**Selection of crystals of space group P4/m by elastic constant C13**

The aim was to find which of 9 crystals of space group P4/m had an elastic constant C13 of 107 GPa, within 4 GPa. The elastic constant C13 was calculated for one candidate at a time with SevenNet-0 in SevenNet.

The formation energy of each candidate was known from earlier calculations and is listed below.

```json
[
  {"candidate": "La4InSi4Sn", "formation energy (eV/atom)": -0.7300},
  {"candidate": "Sr2HfTiO6", "formation energy (eV/atom)": -3.2860},
  {"candidate": "La4InGe4Sn", "formation energy (eV/atom)": -0.8302},
  {"candidate": "In5Ni4Cu", "formation energy (eV/atom)": -0.0889},
  {"candidate": "Sr2HfSnO6", "formation energy (eV/atom)": -2.8457},
  {"candidate": "HfSnPb2O6", "formation energy (eV/atom)": -2.0212},
  {"candidate": "MnFeMo4B4", "formation energy (eV/atom)": -0.5118},
  {"candidate": "Al5Ni4Cu", "formation energy (eV/atom)": -0.5869},
  {"candidate": "Al5Co4Ni", "formation energy (eV/atom)": -0.6488}
]
```

Earlier results for crystals of space group P4/m showed that those with a higher formation energy mostly had a higher elastic constant C13. This guided the choice of candidates.

1. The search started from MnFeMo4B4, which gave 256 GPa.
2. The value exceeded the target, so the search moved to a lower formation energy, taking Sr2HfTiO6 (-3.2860 eV/atom). It gave 106 GPa.

With this, the crystal matching 107 GPa had been found, after two runs.